**Search over biaxial strain in the (10-10) plane for a target density of LiBr (NiAs type)**

The question addressed is at which biaxial strain in the (10-10) plane the density of LiBr (NiAs type) reaches 3.489 g/cm³, within 0.010 g/cm³. This is answered by PBE calculations in VASP. For this question, results can be obtained at -3, -2, -1 and 0 % only.

A first run was made at 0 %, giving 3.463 g/cm³. Because stretching a crystal usually lowers its density, a value that is too low indicates on which side the next setting should lie. The run is therefore made with −1 %. It gives 3.511 g/cm³. The search is concluded without a suitable setting being found. The target, 3.489 g/cm³, falls between the results for −1 % and 0 %, but both lie outside the tolerance. The best result is 3.511 g/cm³, obtained with −1 %, and the target would be reached at about −0.5 % by linear interpolation.